The biaxial strain in the (0001) plane at which AlGa3InSb5 (R3m) reaches the wanted volume per atom

The volume per atom of AlGa3InSb5 (R3m) should come to 31.007 Å³, within 0.090 Å³. I searched for the biaxial strain in the (0001) plane that does this, using revTPSS in VASP. The calculations can only be done at -2, -1, 0, +1 and +2 %, so those are the values to pick from.

At 0 %, the result was 30.159 Å³. We are too low at this point. It is known that stretching a crystal usually gives it more volume. That points to +1 %, which gives 30.610 Å³. From the last two runs, a linear estimate gives roughly +1.9 %. So I ran +2 %, the nearest setting. That gave 31.048 Å³. This lies within the tolerance of the target. The search took three runs.